## Finding the pressure that gives Cr2FeS4 (spinel) its wanted mean nearest-neighbour distance

For Cr2FeS4 (spinel), we search for the pressure that yields a mean nearest-neighbour distance of 2.2592 Å within 0.0050 Å, running PBE calculations in VASP. We restrict the runs to 0, 2.5, 5 and 10 GPa, and no intermediate settings are computed.

A first run at 10 GPa returns 2.2194 Å. The search now has a value that is too low. Because pressure usually brings the atoms closer together, it turns to 2.5 GPa, and this run produces 2.2865 Å. A linear estimate places the target at about 5.6 GPa. Taking the nearest available setting, 5 GPa, we obtain 2.2624 Å. With this result inside the tolerance, the search concludes.

The table below lists every run described above, in the order in which it was made.

```json
[
  {"pressure (GPa)": 10, "mean nearest-neighbour distance (Å)": 2.2194},
  {"pressure (GPa)": 2.5, "mean nearest-neighbour distance (Å)": 2.2865},
  {"pressure (GPa)": 5, "mean nearest-neighbour distance (Å)": 2.2624}
]
```